# Screening crystals of space group I4/mmm by net spin moment per atom

Question: which of 12 crystals of space group I4/mmm has a net spin moment per atom of 0.521 μB, within 0.050 μB? The net spin moment per atom is calculated with PBE in VASP 6.6.1, one candidate at a time. From earlier calculations, the candidates have the following densities of states near the Fermi level:

| candidate | DOS within 0.2 eV of the Fermi level (states/eV per atom) |
|---|---|
| DyFe2Ge2 | 1.762 |
| SrCr2As2 | 0.689 |
| PrCo2Si2 | 1.462 |
| Mn2Ni | 1.413 |
| CaMnSb2 | 0.631 |
| NdNi2Ge2 | 1.964 |
| LaCo2As2 | 0.601 |
| NdFe2Sb2 | 1.478 |
| Co3Ni2Pt2 | 1.293 |
| TiAu3 | 0.755 |
| LaCo2P2 | 0.711 |
| LiTlRu2 | 1.119 |

The choice uses a trend from earlier results for crystals of space group I4/mmm: where the density of states near the Fermi level is higher, the net spin moment per atom is mostly larger.

Starting with TiAu3, the calculation gives 0.077 μB.

The value falls short of the target, so the choice moves to a higher density of states near the Fermi level. Co3Ni2Pt2 (1.293 states/eV per atom) gives 1.020 μB.

A straight line through the last two results puts the target at a density of states near the Fermi level of about 1.008 states/eV per atom. Of those left, LiTlRu2 (1.119 states/eV per atom) is nearest and gives 0.524 μB.

This matches the target of 0.521 μB, so this crystal is the one sought. The search ends after three runs.